The goal is a minimum optical phonon frequency of 209.1 cm⁻¹, within 5.0 cm⁻¹. We test 16 crystals of space group R-3m that contain oxygen one by one, using PET-OMAD-S in UPET. For each candidate, the known mean atomic mass is given below.

```
candidate,mean atomic mass (u)
Mg3ZnSn2O8,36
LaCuO2,59
LaAuO2,92
LaAgO2,70
LiGaO2,27
NaCoO2,28
Ba2CuBrO2,75
CoPtO2,72
RbTlO2,80
LiRhO2,35
SrHgO2,80
LiVO2,22
KYO2,40
NaRhO2,39
InCuO2,53
CaMgO2,24
```

The choice follows a trend from earlier results for crystals of space group R-3m that contain oxygen: where the mean atomic mass is higher, the minimum optical phonon frequency is mostly lower.

1. The first candidate is RbTlO2. Its minimum optical phonon frequency comes out at 71.1 cm⁻¹.
2. Since this is too low, a crystal with a lower mean atomic mass is taken next: NaCoO2, with a mean atomic mass of 28 u, which gives 195.8 cm⁻¹.
3. A straight line gives about 22 u for the mean atomic mass. Among the remaining crystals, LiVO2 (22 u) is nearest. The result is 273.5 cm⁻¹.
4. A linear estimate from the last two results points to a mean atomic mass near 27 u. The closest remaining candidate is LiGaO2 (27 u). Its result is 205.1 cm⁻¹.

It meets the target within the tolerance. The search ends after four runs.